## HfTiV4H8 (I-4) and the pressure needed for a target lattice parameter a

We look for the pressure that brings the lattice parameter a of HfTiV4H8 (I-4) to 5.2206 Å, within 0.0070 Å, using PET-OMAD-S calculations in UPET. Each candidate setting must come from this list: 0, 4, 8 and 16 GPa.

Starting at 8 GPa, we get 5.1783 Å.

The current value is too low. It is known that pressure usually shortens the lattice parameters, so the search shifts to 0 GPa and finds 5.2396 Å.

Fitting a straight line to the last two runs, we expect the target at about 2.5 GPa. The run at 4 GPa, the nearest setting, returns 5.2068 Å.

Between 0 GPa and 4 GPa, which are adjacent settings, the result passes through 5.2206 Å somewhere, but neither setting lands close enough. 4 GPa gets nearest, at 5.2068 Å. A straight-line estimate places the crossing at about 2.3 GPa.